The aim is to identify, among 11 films that contain iron, a crystal whose net spin moment per atom is 1.192 μB within 0.070 μB. Candidates are calculated sequentially with PBE, using GPAW. Earlier calculations give the following values of density of states near the Fermi level for the candidates.

```
candidate       crystal structure                     film  DOS within 0.2 eV of the Fermi level (states/eV per atom)
Mn2FeGe(100)                 Ama2                    4.2 Å                                                        1.1
Fe2Au(111)                      –   7 Å, Fe at the surface                                                        1.4
FeCoB2(010)                  Amm2                    4.3 Å                                                        0.9
FeNi2Pt(110)                 Pmmm                    8.5 Å                                                        1.1
FeMo(110)                       –   9 Å, Fe at the surface                                                        1.0
Fe3Ru2(110)                     –  10 Å, Ru at the surface                                                        1.2
MnFeNi(110)                     –   8 Å, Fe at the surface                                                        1.1
TiFeSb4(100)                 I422                   10.0 Å                                                        0.7
Fe2SiGe(001)                 P2_1                    9.2 Å                                                        0.8
FeCoNi2B2(110)               Fmm2                    7.3 Å                                                        0.8
CrFeBP(100)                Pmn2_1                    5.1 Å                                                        0.6
```

For films that contain iron, earlier results indicate that the net spin moment per atom is mostly larger where the density of states near the Fermi level is higher. This trend is used to select the next candidate.

Starting with MnFeNi(110), the calculated net spin moment per atom is 2.334 μB. The result is too high. The next candidate therefore has a lower density of states near the Fermi level: TiFeSb4(100), at 0.7 states/eV per atom, which gives 0.341 μB. The last two results, taken on a straight line, reach the target at a density of states near the Fermi level of approximately 0.9 states/eV per atom. The candidate closest to this value is FeCoB2(010) (0.9 states/eV per atom), for which the result is 0.541 μB. The result is too low. The next candidate therefore has a higher density of states near the Fermi level: FeMo(110), at 1.0 states/eV per atom, which gives 1.260 μB. The result agrees with the target of 1.192 μB within the tolerance, and this crystal is therefore the one that was sought.